To find the biaxial strain in the (0001) plane at which Co3Pt2 (P-3m1) attains a density of 14.476 g/cm³, within 0.030 g/cm³, we performed a series of SOGGA11 calculations with VASP 6.6.1. Since runs are possible only at -1.5, -0.75, 0, +0.75 and +1.5 %, the answer is restricted to these values.

The search started from 0 %, which gives a value of 14.184 g/cm³. It is known that stretching a crystal usually lowers its density. As the current result was too low, this pointed to -1.5 % as the next setting, and the run there gave 14.471 g/cm³. This value lies within the tolerance, so the search was complete after two runs.